**Screening crystals that contain oxygen for a target formation energy**

Question: which of 12 crystals that contain oxygen has a formation energy of −1.9417 eV/atom, within 0.0900 eV/atom? The formation energy is calculated with PBE+D4 in CP2K, one candidate at a time.

Known mean atomic mass of the candidates:

```
candidate,structure,mean atomic mass (u)
AuBiO2,P4mm,109
AlGaAg2O4,Pc,47
As2Te2O,R3m,84
Rb3K3Ag2O2,P-4m2,62
Mg3ZnO4,P-6m2,25
BiAsO4,P2_1/c,58
BaInIO2,Cmcm,82
In2SiO5,Pnma,42
In3Au5O4,C2/m,116
Na5In3O4,I4/mmm,44
LuGaO3,Cm,59
HgO,P3_221,108
```

The choice is guided by earlier results for crystals that contain oxygen: a higher mean atomic mass has mostly come with a higher formation energy.

The first candidate, In3Au5O4, gives −0.1481 eV/atom. This is too high. The next candidate should have a lower mean atomic mass. BiAsO4, at 58 u, gives −1.1709 eV/atom. The result is too high. Next comes In2SiO5, whose mean atomic mass is lower (42 u). It gives −1.9860 eV/atom. This is the crystal that was wanted, and the search ends.